At which pressure does the change in volume per atom of Sc2AlGaO6 (P-6m2) come to -5.442 %? The answer is found by calculations with PET-OMAD-S in UPET. A deviation of up to 0.200 % is accepted. Runs are possible only at the following settings: 4, 8, 12 and 16 GPa.

A first calculation is made at 8 GPa. It returns -3.757 %. The value is too high. One run is not enough to know which way to go. A second run at 4 GPa provides this. It gives -1.973 %.

A linear estimate from the last two runs puts the target near 11.8 GPa. The closest setting that can be used is 12 GPa. It gives -5.388 %. The result matches the target of -5.442 % within the tolerance. No further runs are needed.

The runs described above are listed below in chronological order.

```
pressure (GPa)  change in volume (%)
8                             -3.757
4                             -1.973
12                            -5.388
```